**Biaxial strain in the (0001) plane needed for a target band gap in AlGaIn2O6 (R3)**

Target: a band gap of 2.21 eV for AlGaIn2O6 (R3), within 0.03 eV. Setting varied: biaxial strain in the (0001) plane. Method: PBEsol in Quantum ESPRESSO 7.5. Values are available at -4.5, -3, -1.5 and 0 %. Other settings have no entries.

The search begins at 0 %, with a result of 2.13 eV.

The first result, from an end setting, was too low. Settings on one side are all that is left. We try −1.5 % next. The result is 2.27 eV. The results for −1.5 % and 0 % lie on either side of 2.21 eV. No setting lies between them. Neither result is within the tolerance. The best one is −1.5 %, which gives 2.27 eV. A straight line gives about −0.9 % for the target.